To find the share of Si replaced by Ge at which the density of Ta2PtWSi4 (Pm) comes to 12.63 g/cm³ within 0.06 g/cm³, we ran PET-OMat-S calculations in UPET. Calculations could be set up at 0, 25, 50, 75 and 100 % and at no other settings.

A first run was made at 50 % and gave 12.37 g/cm³. The value was below the target. Since the direction was not yet known, we tried 100 % next and got 12.97 g/cm³.

Drawing a straight line through the last two results put the target near 72 %. The closest setting we could use was 75 %. It gave 12.65 g/cm³. This was within the tolerance, so the search ended after three runs.

The following table lists the runs in the order in which they were done.

```
share replaced (%)  density (g/cm³)
50                            12.37
100                           12.97
75                            12.65
```